Which biaxial strain in the (001) plane brings Mg2C3 (Pnnm) to the target density?

We want the biaxial strain in the (001) plane that brings the density of Mg2C3 (Pnnm) to 2.28 g/cm³, allowing 0.01 g/cm³ either way. Calculations with PBEsol in the unnamed plane-wave code settle this. The settings we can compute are limited to -3.6, -2.4, -1.2 and 0 %.

The starting point is 0 %, with a result of 2.25 g/cm³. The value so far is too low. Since stretching a crystal usually lowers its density, the next setting to try is −1.2 %, which gave 2.28 g/cm³. With that, the result is within the tolerance and the search is done.